### Selecting among crystals of space group I4/m that contain oxygen by electronic permittivity

Calculations with PBEsol in the unnamed plane-wave code are used to search 11 crystals of space group I4/m that contain oxygen for one with an electronic permittivity of 5.258, within 0.040. Only one candidate is calculated at a time. The following values of the minimum direct gap are available from earlier calculations.

```
candidate	minimum direct gap (eV)
Ba4PbO5	2.527
Ca2ZnWO6	3.027
Ba4CdO5	2.113
Sr2ZnWO6	3.233
Ba4MgO5	2.187
Sr2ZrTiO6	2.737
Ba2ZrPbO6	2.215
ScTaPb2O6	2.352
Ba4CaO5	2.037
Ba4SrO5	1.984
Ba2HfPbO6	2.285
```

Earlier results for crystals of space group I4/m that contain oxygen show that those with a larger minimum direct gap mostly have a higher electronic permittivity. This is used to guide the choice of the next candidate.

The first candidate is Ba4MgO5, and its electronic permittivity is found to be 4.410. Since the result falls short of the target, the next candidate should have a larger minimum direct gap. Sr2ZrTiO6 is chosen (2.737 eV), and 5.371 is obtained. From a linear estimate based on the last two results, the target should be met at a minimum direct gap near 2.672 eV. The closest candidate left is Ba4PbO5, with 2.527 eV, for which 5.289 is obtained. Since the target of 5.258 is met within the tolerance, this crystal is taken as the answer.